**Search among crystals that contain gallium for a specified formation energy**

The aim is to identify which of 12 crystals that contain gallium has a formation energy of -0.6394 eV/atom, within 0.0800 eV/atom. The formation energy is calculated for one candidate at a time with MACE-MPA-0+D3(BJ) in MACE 0.3.16. The following values of mean nearest-neighbour distance were taken from earlier calculations on the candidates.

```
candidate	structure	mean nearest-neighbour distance (Å)
Ga2In3As3P2	R3m	2.49
Ga2In2Te3S	R3m	2.63
Ga2S5	C2/m	2.27
Ga2In2Sb3As	R3m	2.66
AlGaIn2S6	Cm	2.39
Zn2AlGa2InO8	C2/m	1.98
ScGa2InO6	P-3m1	1.99
GaInS2	P-6m2	2.44
AlGaIn2Te4	P3m1	2.69
Ga3InP4	R3m	2.38
ZnGa2S4	I-42m	2.31
GaAlSb2	R3m	2.66
```

Among crystals that contain gallium, a larger mean nearest-neighbour distance has mostly been found together with a higher formation energy in earlier results, and the search is guided accordingly.

The search begins with ScGa2InO6, giving -2.4342 eV/atom.

To bring the value up, the next pick had a larger mean nearest-neighbour distance. It was Ga2In3As3P2, whose mean nearest-neighbour distance was 2.49 Å, and the result was -0.2115 eV/atom.

A straight line through the last two results put the target at a mean nearest-neighbour distance of about 2.39 Å. Of the remaining candidates, AlGaIn2S6 came nearest (2.39 Å) and gave -0.7892 eV/atom.

Joining the last two results by a straight line, the target corresponds to a mean nearest-neighbour distance of approximately 2.42 Å. The calculation for GaInS2, the nearest remaining candidate at 2.44 Å, gave -0.6562 eV/atom.

This is within the tolerance of the target, so this crystal is the one sought, and the search was ended after four runs.